# Selection of a crystal by volume per atom from crystals of space group P4/nmm

Which of 9 crystals of space group P4/nmm has a volume per atom of 15.0 Å³, within 0.4 Å³? To answer this, LDA calculations in VASP were run for one candidate at a time. For all candidates, the mean atomic mass was known beforehand:

```
candidate  mean atomic mass (u)
ZrCd                     101.82
CaHI                      56.00
LaAuSb2                  144.85
BiBrO                    101.63
LaAgSb2                  122.58
LaCuSb2                  111.49
ReSbN                    107.33
ScClO                     32.13
Cu2As                     67.34
```

Earlier results for crystals of space group P4/nmm showed that those with a higher mean atomic mass mostly had a larger volume per atom. This trend guided the choice of candidates.

The first calculation, for LaCuSb2, returned 23.5 Å³. Above target, so the search moved to a lower mean atomic mass: CaHI (56.00 u) gave 21.7 Å³. The result lay above the target. The next candidate, ScClO, had a lower mean atomic mass (32.13 u) and gave 15.0 Å³. The match was found here, after three runs.